Our task is to locate the biaxial strain in the (001) plane that brings the minimum direct gap of MgSiO3 (Cmcm) to 5.4 eV, within 0.1 eV, by means of PBEsol calculations in GPAW. Runs may be carried out at -3, -2, -1 and 0 %, and at no other settings.

The first run, at 0 %, gives 4.9 eV. The first run was placed at one end of the range of settings, and its result came out too low. Only settings on one side are left to try, so the search moves to -2 %, which gives 5.2 eV. From a linear estimate based on the last two runs, the target should be reached at about -3.3 %. The run at -3 %, the nearest possible setting, gives 5.4 eV. The result therefore meets the target within the tolerance. In total, three runs were needed.